**Adjusting biaxial strain in the (100) plane to reach a target minimum direct gap in HfSn3S8 (C2/m)**

For HfSn3S8 (C2/m), the biaxial strain in the (100) plane is varied until the minimum direct gap comes to 1.28 eV within 0.01 eV, with each run calculated by r2SCAN+D3(BJ) in GPAW. We can run the calculations at 0, +0.5, +1 and +1.5 %, and at no other settings.

Starting at 0 %, the calculation gives 1.43 eV.

Starting from an end setting gave a result that is too high. The search therefore proceeds in the one direction left open, to +1 %, where the result is 1.28 eV. This lies within the tolerance, so the search ends here.